For FeCo5 (Cm) we search for the share of Co replaced by Pd that gives a density of 11.02 g/cm³ within 0.10 g/cm³. Each run is a PBEsol calculation in VASP. Runs are possible only at 0, 20, 60, 80 and 100 %.

Starting point: 0 %, which gives 9.26 g/cm³. Because the first run already used an extreme setting and its value was too low, the search can only move in one direction. We tried 20 % next, which gives 9.73 g/cm³.

A linear estimate from the last two runs points to about 75 %. We run at the closest available setting, 80 %, and get 11.05 g/cm³. This is within the tolerance, and the search is complete after three runs.